# Finding the biaxial strain in the (001) plane that gives W2MoSi3Ge3 (I4mm) a chosen strain normal to the plane

The strain normal to the plane of W2MoSi3Ge3 (I4mm) depends on the biaxial strain in the (001) plane. We look for the biaxial strain in the (001) plane that gives -0.4 %, within 0.1 %. For this we run PBEsol calculations in VASP. The calculations can be done only at -2, -1, +1 and +2 %.

The first run is at +2 %. It gives -0.8 %. The last result was too low. The next step follows from the fact that a crystal that is stretched in a plane usually gets thinner across it. We therefore try +1 %. The run gives -0.4 %. The value lies within the tolerance. We stop after two runs.